# Finding the pressure that gives KNaZn2F6 (Fm-3m) a chosen volume per atom

In this example, the question is at which pressure the volume per atom of KNaZn2F6 (Fm-3m) reaches 12.20 Å³, within 0.07 Å³. To answer it, we run calculations with PBE+D3(BJ) in Quantum ESPRESSO. For this question, the allowed settings are 0, 3, 6, 9 and 12 GPa. A run at any other setting is not possible.

At 6 GPa, the first run comes out at 12.51 Å³. So far the value is too high. Since pressure lowers the volume per atom, the next setting should lie on the side this points to, so we try 9 GPa. It gives 12.18 Å³. We are now within the tolerance, which ends the search after two runs. By interpolating between the runs, we estimate that exactly 12.20 Å³ is reached at about 8.82 GPa.